The question is which of 15 crystals of space group Im-3m that contain selenium reaches a lattice parameter a of 5.34 Å within 0.06 Å. Calculations with PBE in VASP address one candidate at a time. The mean atomic mass of each candidate is already known:

| candidate | mean atomic mass (u) |
|---|---|
| GaSe3 | 77 |
| AsSe4 | 78 |
| ZnSe4 | 76 |
| BeSe3 | 61 |
| SnSe4 | 87 |
| BaCd3Se4 | 99 |
| SiSe4 | 69 |
| Sn4Se | 111 |
| ZrSe3 | 82 |
| Zn3Se | 69 |
| Se | 79 |
| GaSe4 | 77 |
| BiSe4 | 105 |
| Ge3Se5 | 77 |
| WSe4 | 100 |

Among crystals of space group Im-3m that contain selenium, a higher mean atomic mass mostly goes with a larger lattice parameter a, according to earlier results. The search uses this. Candidate 1, GaSe3: lattice parameter a 5.65 Å. Above target. SiSe4, whose mean atomic mass is lower at 69 u, gives 6.13 Å. For SiSe4 the result moved the wrong way. This shows that mean atomic mass alone does not determine the outcome. The search continues. A candidate with a lower mean atomic mass should bring the value down. The next one is BeSe3, whose mean atomic mass is 61 u, and it gives 5.36 Å. This crystal is the one sought. Search complete.